### A survey of crystals of space group P4/mmm for a target mean nearest-neighbour distance

To identify, among 13 crystals of space group P4/mmm, a crystal with a mean nearest-neighbour distance of 2.121 Å to within 0.020 Å, TM calculations in VASP are carried out for one candidate after another. The table below gives the mean atomic mass of each candidate, which is known in advance.

| candidate | mean atomic mass (u) |
|---|---|
| TiAl2Co | 40 |
| AlCuRh2 | 74 |
| ZrTiPb2O6 | 65 |
| NbCu2Pt | 104 |
| AlNi2Cu | 52 |
| MnSi2 | 37 |
| MnCd2 | 93 |
| Ca2ZrTiO6 | 32 |
| Al2SbAs | 63 |
| TaRuPb2O6 | 79 |
| TiAl2Pt | 74 |
| LuAl2BiO6 | 53 |
| AlCuPd2 | 76 |

For crystals of space group P4/mmm, previous results indicate that the mean nearest-neighbour distance tends to be larger when the mean atomic mass is higher. This tendency informs which candidate is tried.

1. Starting with MnSi2, one obtains a mean nearest-neighbour distance of 2.326 Å.
2. This is too high, so a crystal with a lower mean atomic mass is taken next: Ca2ZrTiO6, whose mean atomic mass is 32 u. It gives 2.121 Å.

This is the crystal that was sought, and the search ends after two runs.